The question is which of 10 crystals that contain aluminium has a band gap of 2.152 eV, within 0.090 eV. We calculate the band gap one candidate at a time, with LDA in CP2K. The structures used here were not relaxed with the same method. They had been relaxed earlier with rev-vdW-DF2.

We already know the mean atomic mass of all candidates, as follows.

```
candidate          mean atomic mass (u)
Al2B4PN5 (P3m1)                      17
Al2B4P3N3 (P3m1)                     19
AlCoBi2O6 (Pmm2)                     60
AlBN2 (Cmm2)                         16
AlB2N3 (P6_3/mmc)                    15
AlFeBi2O6 (Pmm2)                     60
AlB2N3 (P-6m2)                       15
ScAlBN3 (Cmcm)                       21
YAl2BN4 (P3m1)                       26
ScAl2BN4 (P3m1)                      21
```

For crystals that contain aluminium, earlier results suggest that where the mean atomic mass is higher, the band gap is mostly smaller. That points us toward the next candidate. Our first choice is Al2B4P3N3. The result is 0.000 eV. The result falls short of the target. Next comes AlB2N3 (P6_3/mmc), with a lower mean atomic mass of 15 u, and it gives 2.166 eV. This is the crystal we were looking for, and the search ends here.